We determine the strain along [111] under uniaxial stress for which the minimum direct gap of BeSe (zinc blende) equals 4.471 eV within 0.010 eV, and we do so by running PBE+D3(BJ) calculations in VASP 6.6.1. Only the settings -3.6, -2.4, -1.2 and 0 % are open to us for calculations.

The search starts at -3.6 %, where the result is 4.225 eV. I start at one end of the range, and the result falls short. This leaves settings on one side only. With -1.2 %, the value becomes 4.451 eV. Since the last step brings us closer without reaching the target, we go on to 0 %, which gives 4.503 eV. Settings -1.2 % and 0 % sit next to each other, and their results enclose 4.471 eV. Neither one is close enough, so the search ends without a match. The nearest result comes from -1.2 % (4.451 eV). Interpolating linearly between them gives about -0.7 %.